## Searching crystals that contain indium for a target band gap

Out of 10 crystals that contain indium, we want one whose band gap comes to 1.2 eV, with a tolerance of 0.1 eV. The band gap is computed with LDA in CP2K, one candidate after another. All structures used here were first relaxed with PBEsol. For every candidate, the mean atomic mass is known beforehand and listed here.

```
candidate    structure  mean atomic mass (u)
InCuSeS             P1                 72.35
Zn3AlInO6          R3m                 39.45
YInN2           P2_1/m                 57.94
ScInN2           P-3m1                 46.95
La2Ga3In9           Cm                108.60
La2AlInSiGe       Imm2                 86.72
Na2In2SeS3          Cm                 56.35
ScAl4InN6           Cm                 29.31
Sc3InO6             Pc                 34.57
Y2Sc2InN5         Immm                 45.26
```

We can use a trend from earlier results here. For crystals that contain indium, those with a higher mean atomic mass mostly have a smaller band gap.

The first candidate is Y2Sc2InN5, and its band gap comes out as 0.4 eV.

The value is below the target, so we go to a lower mean atomic mass. ScAl4InN6, with 29.31 u, gives 2.5 eV.

The last two results give a linear estimate of about 39.18 u for the mean atomic mass. Of the crystals still left, Zn3AlInO6 is closest at 39.45 u. Its result is 1.3 eV.

This crystal meets the target of 1.2 eV within the tolerance, so we stop after three runs.